Calculations with PBEsol in GPAW are carried out at several values of the biaxial strain in the (11-20) plane until the Fermi velocity of FeNiTe2 (P-3m1) lies within 0.01 ×10⁵ m/s of 3.00 ×10⁵ m/s. Results can be obtained at -3.6, -2.4, -1.2 and 0 % and at no other setting.

Starting at −1.2 %, one obtains 3.06 ×10⁵ m/s.

The result lies above the target. To learn which way to go, a second calculation is made at −2.4 %, giving 3.12 ×10⁵ m/s.

Drawing a straight line through the two latest results gives roughly 0.0 %. The run is made at 0 %, the nearest available, and returns 3.00 ×10⁵ m/s.

This falls within the tolerance of the target, so the search ends.